This section asks which biaxial strain in the (0001) plane gives TaNb4P5 (P-6m2) a mean nearest-neighbour distance of 2.5264 Å, within 0.0010 Å. Each run is a PBEsol calculation in VASP. Runs can be carried out at -2, -1, 0, +1 and +2 % but not in between or beyond these settings.

A first calculation at 0 % yields 2.5216 Å. It is well established that stretching a crystal usually moves its atoms apart. With the current value too low, the sensible next choice is +2 %, and it yields 2.5330 Å. A straight line through the last two runs reaches the target at about +0.8 %. The nearest available setting is +1 %, which gives 2.5268 Å. This meets the tolerance, and the search ends here, having taken three runs in total.